The biaxial strain in the (100) plane at which ZrHfCo4Si4 (C2/m) reaches a given volume per atom

At what biaxial strain in the (100) plane does the volume per atom of ZrHfCo4Si4 (C2/m) come to 13.328 Å³, within 0.020 Å³? This is answered by calculations with PBE, carried out in VASP 6.6.1. Calculations exist at -0.75, 0, +0.75 and +1.5 %. Settings in between were not run.

A first run is made at 0 %. It gives 13.441 Å³. At this point the value is too high. The search continues on the side given by the fact that stretching a crystal usually gives it more volume, which leads to -0.75 % and a result of 13.315 Å³. Since this falls within the tolerance, the search is complete.